Using VASP at the PBEsol level, I search for the biaxial strain in the (010) plane that brings the density of GeSn2Pb3 (Imm2) to 7.199 g/cm³, with a tolerance of 0.020 g/cm³. Only the settings 0, +1.5, +3 and +4.5 % could be computed, so the answer has to be chosen from among them.

The initial run at +1.5 % gives a value of 7.071 g/cm³. At this point my result was too low. It is known that stretching a crystal usually lowers its density, so the next setting I chose was 0 %, and it yielded 7.205 g/cm³. This matches the target of 7.199 g/cm³ within the tolerance, so I stopped the search after two runs. Between the runs, interpolation gives about +0.07 % as the setting for exactly 7.199 g/cm³.